At which pressure does the maximum zone-centre phonon frequency without LO shift of YAl2 (cubic Laves) come to 395.38 cm⁻¹, within 0.80 cm⁻¹? Calculations with r2SCAN in VASP are used to answer this. Runs can be performed at 0, 0.5, 1 and 2 GPa, and at no other setting.

The first run, at 2 GPa, gives 407.43 cm⁻¹. The first run used the extreme setting at one end of the available range, and its value was already too high. Only settings on one side of it could therefore bring the value down, and the next run used 1 GPa, which gave 399.72 cm⁻¹.

From a straight line through the two latest runs, the target lies at about 0.44 GPa. The nearest setting available is 0.5 GPa. It gives 395.73 cm⁻¹. The result agrees with the target of 395.38 cm⁻¹ within the tolerance, so no further runs were made.

For reference, the runs are tabulated below in the order in which they were made.

```
pressure (GPa)  max. phonon at Γ, no LO shift (cm⁻¹)
2                                             407.43
1                                             399.72
0.5                                           395.73
```